## A screen of crystals of the NiAs type for a desired Fermi velocity

Calculations with AM05 in VASP are used to search 11 crystals of the NiAs type for one whose Fermi velocity comes to 5.3 ×10⁵ m/s, allowing a deviation of 0.2 ×10⁵ m/s, with one candidate calculated at a time.

The mean atomic mass of each candidate is already known and is listed in the table below.

| candidate | mean atomic mass (u) |
|---|---|
| PtSb | 158 |
| PtAs | 135 |
| MnBi | 132 |
| HfN | 96 |
| PtBi | 202 |
| TiGe | 60 |
| TaN | 97 |
| MnTe | 91 |
| ZrN | 53 |
| TiSn | 83 |
| NiS | 45 |

For crystals of the NiAs type, earlier results indicate that a higher mean atomic mass mostly comes with a higher Fermi velocity. This relation is used to direct the search.

The search opens with HfN, for which the Fermi velocity comes to 5.0 ×10⁵ m/s. Because the value is below the target, TaN is tried next, since its mean atomic mass of 97 u is higher. It returns 5.0 ×10⁵ m/s. With the value too low, the next choice is MnBi, which has a higher mean atomic mass of 132 u and gives 5.2 ×10⁵ m/s. With this result, the crystal in question is identified as the one that was sought, after three runs in total.